At which share of Mg replaced by Zn does the lattice parameter a of MgCN2 (R-3m) reach 3.2559 Å, within 0.0020 Å? Calculations with PBEsol in VASP are used to find it. No settings other than 0, 25, 50, 75 and 100 % can be run.

Run 1, at 50 %: 3.2343 Å. Since one run cannot show the direction, and the value is below the target, the next run is at 100 %. It yields 3.2245 Å. That moved away from the target. The next run is on the other side, at 25 %, and gives 3.2451 Å. The change was in the right direction but too small. A run further on, at 0 %, yields 3.2549 Å. This matches the target within tolerance. Four runs in total.

For reference, the runs described so far, in the order they were made:

```
share replaced (%)	a (Å)
50	3.2343
100	3.2245
25	3.2451
0	3.2549
```